Candidates for a given mean nearest-neighbour distance among crystals that contain cobalt

It is to be found which of 13 crystals that contain cobalt reaches a mean nearest-neighbour distance of 1.9711 Å to within 0.0300 Å. For this, r2SCAN calculations in the unnamed plane-wave code are run on one candidate at a time.

The table below lists the known mean atomic mass of each candidate.

| candidate | structure | mean atomic mass (u) |
|---|---|---|
| CaCo2O4 | Pmmn | 31.71 |
| MnCoNi4Pt2Mo8 | I4/mmm | 94.15 |
| CoNi | CsCl type | 58.81 |
| Al6CoIr5 | Cmmm | 98.49 |
| Sc2InCo | P4/mmm | 65.92 |
| CoAgO2 | P6_3/mmc | 49.70 |
| CoPtIrRuSi8 | Pmm2 | 64.33 |
| Co2NiRuSi8 | Pmm2 | 41.86 |
| Fe2Co3Ag3 | P4mm | 76.51 |
| Al3CoRu2 | Cmmm | 57.00 |
| Co2Ni3Si10 | I4/mmm | 38.32 |
| YGa5Co | P4/mmm | 70.92 |
| In2CoNi | P4/mmm | 86.82 |

The selection is guided by a trend seen in earlier results for crystals that contain cobalt: where the mean atomic mass is higher, the mean nearest-neighbour distance is mostly larger as well.

1. A first calculation was made for In2CoNi, giving 2.7021 Å.
2. The last result lies above the target, which points to a crystal with a lower mean atomic mass. CaCo2O4, at 31.71 u, produces 1.9507 Å.

With this result, the crystal sought is identified, and the search is stopped.